Density of states near the Fermi level across films with (110) faces: locating a wanted value

Our target is a density of states near the Fermi level of 0.333 states/eV per atom, with a tolerance of 0.030 states/eV per atom, somewhere among 9 films with (110) faces. We calculate the candidates one by one with optB88-vdW in SIESTA.

The following table gives the mean nearest-neighbour distance for each candidate, as obtained in earlier calculations.

| candidate | crystal structure | film | mean nearest-neighbour distance (Å) |
|---|---|---|---|
| CoNiCu(110) | Imm2 | 10.1 Å | 2.4451 |
| RhO2(110) | rutile | 12.7 Å | 1.9631 |
| NiPtRu2(110) | Pmmm | 8.7 Å | 2.5465 |
| IrTe2(110) | C2/m | 9.3 Å | 2.6178 |
| TiMoSi2(110) | P2_1/m | 9.2 Å | 2.4820 |
| ZnCu(110) | CsCl type | 12.3 Å | 2.5460 |
| Ni3Sn4(110) | C2/m | 11.4 Å | 2.5790 |
| CdAg2(110) | Immm | 9.8 Å | 2.9512 |
| YSb(110) | rock salt | 10.8 Å | 3.0507 |

Earlier results for films with (110) faces show that those with a larger mean nearest-neighbour distance mostly have a lower density of states near the Fermi level. This guides which candidate to try next. We start with TiMoSi2(110), which gives 0.619 states/eV per atom. Since the value is too high, we pick Ni3Sn4(110), whose mean nearest-neighbour distance is larger at 2.5790 Å. The calculation gives 0.668 states/eV per atom. With Ni3Sn4(110), the value moved away from the target instead of toward it. The mean nearest-neighbour distance alone does not decide the outcome, and we continue. Since the value is too high, we pick CdAg2(110), whose mean nearest-neighbour distance is larger at 2.9512 Å. The calculation gives 0.343 states/eV per atom. This is the crystal the search was looking for.